The goal is a density of 3.36 g/cm³, within 0.30 g/cm³, among 13 crystals of space group P6_3/mmc. Each candidate is calculated in turn, using PBEsol in the unnamed plane-wave code. The table below lists the mean atomic mass of each candidate, which is already known.

```
candidate  mean atomic mass (u)
Ru2AlC                    60.28
Ti2AlC                    33.68
Mn2Ge                     60.84
InSe                      96.90
ScAl3C3                   23.13
Ti2GaC                    44.37
K                         39.10
PbS                      119.63
Ti4AlN3                   32.56
Sc3Al                     40.46
Li                         6.94
Ti2InC                    55.64
SrO                       51.81
```

Among crystals of space group P6_3/mmc, a higher mean atomic mass has mostly gone with a higher density in earlier results, and the search uses this as a guide.

Starting from Mn2Ge, the calculated density is 8.33 g/cm³. Above target, so we choose a lower mean atomic mass. Li (6.94 u) gives 0.57 g/cm³. A linear estimate based on the last two results gives a mean atomic mass of about 26.32 u. Of the remaining crystals, ScAl3C3 is closest at 23.13 u, and its result is 3.34 g/cm³. The search is therefore over: this crystal meets 3.36 g/cm³.